## Picking a crystal by its ionisation energy from films with (110) faces

Which of these 11 films with (110) faces has an ionisation energy of 7.466 eV, within 0.100 eV? We calculate the ionisation energy for one candidate at a time, using PBE in VASP. From earlier calculations we already know the mean nearest-neighbour distance of each candidate. Here they are:

\begin{tabular}{lrrr}
\hline
candidate & crystal structure & film & mean nearest-neighbour distance (Å) \\
\hline
In2SbAs(110) & – & 9 Å, Sb at the surface & 2.69 \\
Si7S12O2(110) & – & 14 Å, O at the surface & 2.03 \\
HgTe(110) & zinc blende & 7.1 Å & 2.83 \\
LiCdAs(110) & half-Heusler & 6.7 Å & 2.69 \\
SnPbTe2(110) & P4/mmm & 19.4 Å & 3.12 \\
Ga2SbP(110) & – & 9 Å, P at the surface & 2.49 \\
AlSb(110) & zinc blende & 10.9 Å & 2.68 \\
Mg2ZnCdO4(110) & P4mm & 8.9 Å & 2.10 \\
HfTiO4(110) & I4\_1/amd & 9.6 Å & 1.87 \\
CoMoSi(110) & – & 8 Å, Co at the surface & 2.32 \\
NbCrO4(110) & I4\_1md & 9.4 Å & 1.90 \\
\hline
\end{tabular}

Earlier results tell us something useful about films with (110) faces: when the mean nearest-neighbour distance is larger, the ionisation energy is mostly lower. This guides which candidate we pick.

First we calculate Mg2ZnCdO4(110) and get an ionisation energy of 4.888 eV.

Since the result is too low, the next candidate should have a smaller mean nearest-neighbour distance. We take HfTiO4(110) (1.87 Å) and get 7.474 eV.

This is the one we were after, with the target of 7.466 eV met, and the search ends after two runs.